Which of 8 sheets that contain selenium has an electron affinity of 3.86 eV, within 0.04 eV? We calculate the electron affinity with PBE in VASP 6.6.1, one candidate at a time.

The table below lists the band gap for each candidate, taken from earlier calculations.

```
candidate     band gap (eV)
Hf6TeSe10S             0.50
Ga3In3Te2Se4           1.36
ZrHf2TeSe4S            0.15
LaBiSe2O               0.94
Al6Se5S                2.01
ZrHfSeS3               0.88
SiSe2                  0.47
Ga7InSe5S3             1.76
```

We pick candidates with one trend in mind. In earlier results for sheets that contain selenium, a larger band gap mostly came with a smaller electron affinity.

For ZrHfSeS3, our first candidate, the calculation gives 5.25 eV. The result is above the target. We therefore pick a crystal with a larger band gap, Al6Se5S (2.01 eV), and get 3.87 eV. That meets the target of 3.86 eV within the tolerance, so this is the crystal we wanted.